### Selecting from crystals that contain scandium a crystal of given band gap

The task is to find one of 11 crystals that contain scandium whose band gap is 3.92 eV, within 0.20 eV. The band gap is obtained from calculations with PBEsol in the unnamed code, made for a single candidate at a time.

The volume per atom of each candidate is already known from earlier calculations and is listed in the following table.

```
candidate,structure,volume per atom (Å³)
ScPd,CsCl type,17.4
ScAl7N8,P3m1,10.9
ScAl,Cmcm,19.7
ScAl3N4,Cm,11.3
ScAl3N4,P1,11.2
Sc5Al11N16,P1,11.5
Sc2Al,P6_3/mmc,20.7
ScGa7N8,Cm,11.7
ScSi,Cmcm,17.6
ScAg,CsCl type,19.4
ScAl7N8,Cm,10.9
```

Earlier results for crystals that contain scandium show that those with a larger volume per atom mostly have a smaller band gap. This guides the choice among the candidates. The search starts with ScPd, and the result is 0.00 eV. This is too low, so a crystal with a smaller volume per atom comes next: ScAl7N8 (P3m1), whose volume per atom is 10.9 Å³. It gives 3.93 eV. That agrees with 3.92 eV within the tolerance, so this crystal is the one we were looking for.